At which pressure does the maximum zone-centre phonon frequency without LO shift of NiSe (NiAs type) reach 253.90 cm⁻¹, within 2.00 cm⁻¹? I answer this with PET-OMat-S calculations in UPET. I can only run the calculations at 0, 2.5, 5 and 7.5 GPa, so the answer must be picked from these settings.

I begin with 0 GPa, which yields 221.47 cm⁻¹. My first run already used a setting at one end of the range, and its value came out too low. That leaves only settings on one side, so I try 2.5 GPa next. It gives 233.33 cm⁻¹. I fit a straight line to the last two runs and read off about 6.8 GPa. The run at 7.5 GPa, the nearest available setting, gives 255.12 cm⁻¹. This meets the target of 253.90 cm⁻¹ within the tolerance, and the search stops.